We search 12 crystals of space group R-3m for a maximum zone-centre phonon frequency without LO shift of 436 cm⁻¹, with a tolerance of 10 cm⁻¹. Candidates are calculated one by one using PBE in CP2K 2026.2. Earlier calculations give the mean nearest-neighbour distance for every candidate. These values are collected in the following table.

```
candidate,mean nearest-neighbour distance (Å)
Li3AgSe2,2.5607
KLaCl4,2.9364
Pb7Se3S4,3.0365
CsLaCl4,2.9793
Sb,2.9577
NaScF4,2.1491
ZrTaGe2,2.6623
RbLaCl4,2.9557
TiW4,2.7272
SnPbSe2,3.0623
CuAg3O2,1.9769
Al4Cd,2.8567
```

Earlier results for crystals of space group R-3m suggest a rule. Those with a larger mean nearest-neighbour distance mostly show a lower maximum zone-centre phonon frequency without LO shift, and this steers the choice.

1. For CuAg3O2, the first candidate, the calculation gives 623 cm⁻¹.
2. The value is too high. Li3AgSe2, with a larger mean nearest-neighbour distance of 2.5607 Å, comes next and gives 435 cm⁻¹.

This is the crystal the search was looking for.